Finding the share of Cu replaced by Li at which VCu3S4 (P-43m) reaches the wanted formation energy

The question was what share of Cu replaced by Li brings the formation energy of VCu3S4 (P-43m) to -0.997 eV/atom, give or take 0.030 eV/atom. I searched for the answer with PBEsol in ABINIT 10.8.3. I can't choose the setting freely. The runs can be done at 0, 33.3, 66.7 and 100 % and at no other values.

Starting at 33.3 %, I got a value of -0.789 eV/atom.

That is too high, and from one run I couldn't tell which way to go, so I tried 66.7 % next. It gave -0.940 eV/atom.

Still not far enough, so I pushed on to 100 %, which gave -1.088 eV/atom.

I could not find a setting within the tolerance. The target, -0.997 eV/atom, lies between what I got for 66.7 % and for 100 %, which are next to each other in the list. 66.7 % is closer, with -0.940 eV/atom, and linear interpolation suggests the target would be reached near 80 %.